Dependence of the volume per atom of InNi2 (P6_3/mmc) on pressure

The target is a volume per atom of 13.796 Å³ for InNi2 (P6_3/mmc), within 0.030 Å³. The corresponding pressure is located by a sequence of PET-OMat-S calculations in UPET. Calculations can be carried out only at 0, 2, 4 and 6 GPa.

The first run, at 0 GPa, gives 14.009 Å³. The current value is too high. It is known that pressure lowers the volume per atom. The search therefore moves to 4 GPa, which yields 13.637 Å³. The straight line through the two most recent results meets the target at roughly 2.3 GPa. At 2 GPa, the nearest setting that can be used, the calculation gives 13.815 Å³. The target, 13.796 Å³, is thus reached within the tolerance after three runs.